Search for the biaxial strain in the (10-10) plane that gives SiGe (R-3m) a target maximum zone-centre phonon frequency without LO shift

At which biaxial strain in the (10-10) plane does the maximum zone-centre phonon frequency without LO shift of SiGe (R-3m) come to 462.2 cm⁻¹, within 0.7 cm⁻¹? Calculations with PBE, run in CP2K 2026.2, are used to answer this. Only the settings 0, +1, +2 and +3 % can be used for runs.

The search begins at 0 %, which gives 471.1 cm⁻¹. The result from the first run, made at one end of the settings, is too high. The search is thus confined to one side, and +2 % follows. The value obtained is 462.3 cm⁻¹. This is close enough to the target. The search was completed in two runs.